Tuning the band gap of PbS (rock salt) through the share of Pb replaced by Sr

For PbS (rock salt), we look for the share of Pb replaced by Sr that brings the band gap to 0.26 eV, allowing a deviation of 0.02 eV, and we do so by running PBEsol calculations in VASP. Here the choice is limited: a run can be performed at 0, 25, 50, 75 and 100 %, and at no other setting.

We begin at 25 %, where the calculation yields 0.31 eV. That lies above the target. With only one run we do not yet know which way to move, so we add a run at 0 %, which yields 0.20 eV. No available setting meets the target of 0.26 eV. It lies between the results for 0 % and 25 %, which are neighbours, but both miss the tolerance. Of these, 25 % comes closest with 0.31 eV, and linear interpolation places the target at about 14 %.